For MgSiO3 (Cmcm), we want to find the pressure at which the minimum direct gap comes to 5.35 eV, within 0.01 eV. We answer this with calculations using LDA in ABINIT. Before these calculations, the crystal structures had been relaxed with HSE06. It helps to know from the start that runs are possible only at 0, 1.5, 3 and 4.5 GPa and at no setting in between.

The search starts at 0 GPa, where the result is 5.18 eV.

With 3 GPa, the next run gives 5.35 eV. We chose this setting because the first run, made at one end of the range, gave a value that was too low, which leaves only the settings on one side. We have reached 5.35 eV within the tolerance, and the search ends here.